We now use the unnamed code and PBEsol to find out at what pressure the lattice parameter a of WTeO6 (P4/mmm) comes to 3.71 Å, allowing a tolerance of 0.01 Å. You cannot pick any setting you like, though. A run can be carried out at 0, 5, 10 and 15 GPa only.

A first run at 0 GPa returns 3.79 Å. So far the value is too high. Since pressure usually shortens the lattice parameters, the next setting to try is 5 GPa, which gives 3.76 Å. Fitting a straight line to the last two runs puts the target at about 13.3 GPa. Running at the nearest available setting, 15 GPa, we obtain 3.71 Å. This is near enough to 3.71 Å, so we stop after three runs.

The runs discussed above are collected in the table below, in the order in which they were carried out.

| pressure (GPa) | a (Å) |
|---|---|
| 0 | 3.79 |
| 5 | 3.76 |
| 15 | 3.71 |